To find the share of As replaced by P at which TaAs2 (C2/m) has a lattice parameter c of 7.7527 Å (within 0.0010 Å), I did a series of PBEsol runs with VASP 6.6.1. The set-up only allows runs at 0, 4.17, 8.33 and 12.5 %, so I can't check any intermediate values.

I started at 12.5 %, which gave 7.7257 Å.

The opening run took the setting at one limit of the range and fell short. Every remaining candidate therefore lay on one side, and 4.17 % came next, giving 7.7436 Å.

Still short of the target, though heading the right way, so I pushed on to 0 % and got 7.7529 Å.

That falls within the tolerance, so no further runs were needed.

Exactly 7.7527 Å would, by interpolation between the runs, correspond to about 0.09 %.